### Determination of the biaxial strain in the (001) plane that yields a prescribed volume per atom in Hf2Cu (I4/mmm)

For Hf2Cu (I4/mmm), the biaxial strain in the (001) plane giving a volume per atom of 18.92 Å³ within 0.02 Å³ is searched for, using SevenNet-l3i5 as implemented in SevenNet 0.13.0. The settings considered here are restricted to -1.6, -0.8, 0, +0.8 and +1.6 %.

A first calculation at 0 % gives 18.72 Å³. It is known that stretching a crystal usually gives it more volume. With the current value too low, the calculation was therefore repeated at +0.8 %, which yielded 18.82 Å³.

From a straight line through the two most recent results, the target is expected at about +1.60 %. The run is made at +1.6 %, the nearest available setting, and gives 18.91 Å³. The result is therefore sufficiently close to the target of 18.92 Å³, and no further runs were needed.

A complete list of the runs, arranged chronologically, is given in the following table.

```
strain (%)  volume per atom (Å³)
0                          18.72
0.8                        18.82
1.6                        18.91
```